Searching films that contain antimony for a target ionisation energy

This section searches 9 films that contain antimony for one whose ionisation energy is 4.772 eV, within 0.100 eV. Each candidate is calculated in turn with HSE06@PBE in GPAW. All structures used here had first been relaxed with r2SCAN.

Values of the band gap for all candidates come from earlier calculations and are shown here.

<table>
<tr><th>candidate</th><th>crystal structure</th><th>film</th><th>band gap (eV)</th></tr>
<tr><td>InAlSb2(11-20)</td><td>R3m</td><td>6.7 Å</td><td>0.66</td></tr>
<tr><td>NbRuSb(110)</td><td>half-Heusler</td><td>8.7 Å</td><td>0.50</td></tr>
<tr><td>Na3Sb(0001)</td><td>P6_3/mmc</td><td>19.1 Å</td><td>1.05</td></tr>
<tr><td>CsSbF6(11-20)</td><td>R-3</td><td>3.8 Å</td><td>8.09</td></tr>
<tr><td>ZnSb(001)</td><td>Pbca</td><td>4.0 Å</td><td>1.28</td></tr>
<tr><td>AlSb(110)</td><td>zinc blende</td><td>13.2 Å</td><td>1.29</td></tr>
<tr><td>Al2SbP(11-20)</td><td>P3m1</td><td>14.3 Å</td><td>1.29</td></tr>
<tr><td>PbSbAsO6(11-20)</td><td>P312</td><td>5.2 Å</td><td>4.69</td></tr>
<tr><td>Li9Bi2Sb(001)</td><td>Immm</td><td>7.0 Å</td><td>1.03</td></tr>
</table>

Among films that contain antimony, a larger band gap has mostly gone with a higher ionisation energy in earlier results, and the search uses this as a guide.

1. Al2SbP(11-20) is calculated first. Its ionisation energy is 5.027 eV.
2. This is too high, so a crystal with a smaller band gap is next: Li9Bi2Sb(001), whose band gap is 1.03 eV. It gives 4.395 eV.
3. This is below the target, and ZnSb(001) is chosen next for its larger band gap of 1.28 eV. It yields 4.812 eV.

This matches the target of 4.772 eV, so the search stops with this crystal.